## Electron affinity of CaMg2Sb2 (P-3m1) as a function of thickness of a film with (10-11) faces

At which thickness of a film with (10-11) faces does the electron affinity of CaMg2Sb2 (P-3m1) reach 3.87 eV, within 0.01 eV? r2SCAN calculations in VASP are used to find out. Only 7.1, 10.6, 14.2 and 17.7 Å can be used as settings for the runs.

We start at 17.7 Å and obtain 3.99 eV. Since the first run, at the extreme setting, came out too high, the search can only move in one direction. 14.2 Å comes next and gives 3.94 eV.

The last step went the right way but not far enough. Going further, to 10.6 Å, gives 3.86 eV. This meets the target within the tolerance, which ends the search.